### Adjusting strain along [001] under uniaxial stress to obtain a given volume per atom for HfNb4N5 (I4/mmm)

Aim: the strain along [001] under uniaxial stress that brings the volume per atom of HfNb4N5 (I4/mmm) to 11.146 Å³, within 0.009 Å³. Method: PBE in VASP 6.6.1. I can run the calculations only at the following settings: -0.75, 0, +0.75 and +1.5 %.

At 0 %, the first calculation yields 11.026 Å³. The result so far is too low. Since stretching a crystal usually gives it more volume, I move to +0.75 %, which gives 11.085 Å³. Drawing a straight line through the last two runs puts the target at roughly +1.53 %. I take +1.5 %, the nearest available, and get 11.145 Å³. This is close enough to 11.146 Å³, so no further run is needed.

All runs described so far are summarized below in the order in which I carried them out.

| strain (%) | volume per atom (Å³) |
|---|---|
| 0 | 11.026 |
| 0.75 | 11.085 |
| 1.5 | 11.145 |